Among 9 crystals of the CsCl type that contain silver, I searched for one with an elastic constant C11 within 2.0 GPa of 112.9 GPa, calculating the candidates one at a time with PBE in VASP. Earlier calculations give the mean nearest-neighbour distance of all candidates, as listed below.

```
candidate  mean nearest-neighbour distance (Å)
TiAg                                      2.84
CoAg                                      2.66
CdAg                                      2.94
AgPb                                      3.17
AgHg                                      2.99
MgAg                                      2.89
YAg                                       3.16
AgSn                                      3.09
InAg                                      3.04
```

For crystals of the CsCl type that contain silver, earlier results indicate that a larger mean nearest-neighbour distance mostly goes with a smaller value of elastic constant C11, and I chose the candidates with this in mind.

1. The first candidate is AgHg, and its elastic constant C11 comes out as 61.4 GPa.
2. The result lies below the target, so the next candidate was CoAg, with a smaller mean nearest-neighbour distance of 2.66 Å. Its result is 112.4 GPa.

This is the crystal sought, with a value that matches 112.9 GPa within the tolerance.